**Biaxial strain in the (0001) plane needed for a chosen density in SiC (R3m)**

The density of SiC (R3m) should come to 3.36 g/cm³, give or take 0.01 g/cm³. We vary the biaxial strain in the (0001) plane and compute the density with PBEsol in VASP 6.6.1. The search is limited to -2.4, -1.2, 0, +1.2 and +2.4 %. Runs at other settings are not possible.

Starting at 0 % yields 3.22 g/cm³. The value so far is too low. Since stretching a crystal usually lowers its density, the next setting is −2.4 %. It gives 3.36 g/cm³. The value is close enough. The search ends after two runs.